Which of these 15 crystals that contain sulfur has a refractive index at 589 nm of 2.420? We accept anything within 0.060 and check candidates one by one with r2SCAN calculations in VASP. From earlier calculations, we already know the band gap of each candidate:

| candidate | structure | band gap (eV) |
|---|---|---|
| ZnCu2GeS4 | I-42m | 0.8 |
| Zn3Be2TeS4 | R3m | 1.9 |
| Mg2InAgS4 | I-42m | 2.2 |
| GaInS3 | Cc | 1.8 |
| CuSiBiS | R3m | 0.3 |
| YCuS2 | P-4m2 | 1.6 |
| GaInCu2S4 | I-42m | 0.6 |
| Ba3As2S8 | P-3m1 | 1.6 |
| AlCuS2 | P1 | 1.3 |
| ScCuS2 | P-4m2 | 1.5 |
| In4Cu4Se5S3 | Imm2 | 0.2 |
| CdHg3S4 | Pm-3m | 0.0 |
| Ag4TeSe2S3 | C2/m | 0.0 |
| Ga3InS6 | P1 | 2.3 |
| MgGe2SeS2 | I4/mmm | 0.7 |

We can use a trend from earlier results: among crystals that contain sulfur, when the band gap goes up, the refractive index at 589 nm mostly goes down. So when the refractive index at 589 nm should be lower, we pick a candidate whose band gap is larger. Starting with GaInS3, the refractive index at 589 nm is 2.607. The result exceeds the target, so a larger band gap is needed. Zn3Be2TeS4 has 1.9 eV and gives 2.545. The result exceeds the target. The next choice, Mg2InAgS4, has a larger band gap of 2.2 eV and gives 2.441. This result is close enough to 2.420, which makes it the crystal we were after.